Goal: a density of 6.739 g/cm³ (within 0.030 g/cm³) for CuSbSeO (R3m), to be reached by adjusting the pressure. All runs used PBEsol in VASP 6.6.1. Settings available for the runs: 0, 2, 4 and 8 GPa. Nothing in between could be run.

First run at 0 GPa: 6.439 g/cm³.

The value so far was too low. Since pressure raises the density, the next run used 2 GPa, on the side this pointed to, and gave 6.602 g/cm³.

A linear estimate placed the target at about 3.7 GPa. The run was made at 4 GPa instead, as the nearest possible setting, and gave 6.753 g/cm³.

This result was close enough to the target of 6.739 g/cm³, within the tolerance, and the search was finished.